Question: which of 13 crystals of the CsCl type has a lattice parameter a of 2.8860 Å, within 0.0500 Å? Method: RPBE in the unnamed code, one candidate per run. Each candidate is listed below with its mean atomic mass, which is already known.

```
candidate,mean atomic mass (u)
AlNi,42.84
HfPd,142.46
CuZn,64.46
RuAl,64.03
HfCo,118.71
YRh,95.91
LiAg,57.41
ScAl,35.97
TlI,165.64
LiF,12.97
YHg,144.75
TiCo,53.40
BeNi,33.85
```

Among crystals of the CsCl type, those with a higher mean atomic mass mostly have a larger lattice parameter a. The search uses this as a guide.

1. LiF is calculated first. It gives 2.6101 Å.
2. Below the target. The search turns to AlNi, whose mean atomic mass is 42.84 u, a higher value. Its result is 2.9157 Å.

The crystal meets the target. No further candidates are needed.